The density of Ru (hcp) depends on the pressure, and the task is to find the setting at which it equals 14.07 g/cm³ within 0.10 g/cm³. All calculations use PBEsol in the unnamed plane-wave code. Only the settings -2, -1, 0, 15, 30, 50, 75 and 100 GPa are available for the runs.

The first calculation, at 0 GPa, gives 12.60 g/cm³. Pressure raises the density, as is known from physics. With the current value too low, this fixes the side on which the next setting lies, and 30 GPa was therefore run. Its result was 13.55 g/cm³. The last two runs define a straight line that crosses the target at about 46.4 GPa. Of the available settings, 50 GPa is closest, and it yields 14.07 g/cm³. This is within the tolerance, and the search ends here after three runs.